# A search among crystals of three elements for a given elastic constant C13

This search goes through 12 crystals of three elements to find one with an elastic constant C13 of 94.0 GPa within 6.0 GPa. The calculations use PBE in VASP 6.6.1, one crystal at a time. The following table lists the mean nearest-neighbour distance of each candidate, taken from earlier calculations.

| candidate | mean nearest-neighbour distance (Å) |
|---|---|
| SnSiO4 (P-42_1m) | 1.8471 |
| TaNbSi2 (P4/mmm) | 2.5726 |
| La4BiSb (I4mm) | 3.3465 |
| CsRbH2 (R-3m) | 3.0939 |
| Zr3PtS8 (R-3m) | 2.4977 |
| ZnBeS2 (P3m1) | 2.1762 |
| Hf2CdAg (P4mm) | 2.9893 |
| YSc2N3 (I4/mmm) | 2.2331 |
| Na3Ag2Cl5 (R-3m) | 2.8224 |
| HfTi2N3 (P-3m1) | 2.1661 |
| AlCoAg (P3m1) | 2.5478 |
| Pb5Te4S (I4/mmm) | 3.1538 |

Earlier results for crystals of three elements show that those with a larger mean nearest-neighbour distance mostly have a lower elastic constant C13. This guides the choice of the next candidate.

The search begins with Na3Ag2Cl5. Its calculated elastic constant C13 is 23.2 GPa. The result lies below the target. We therefore move to a smaller mean nearest-neighbour distance and calculate YSc2N3 (2.2331 Å), which yields 92.2 GPa. It matches the target of 94.0 GPa within the tolerance, and the search stops after two runs.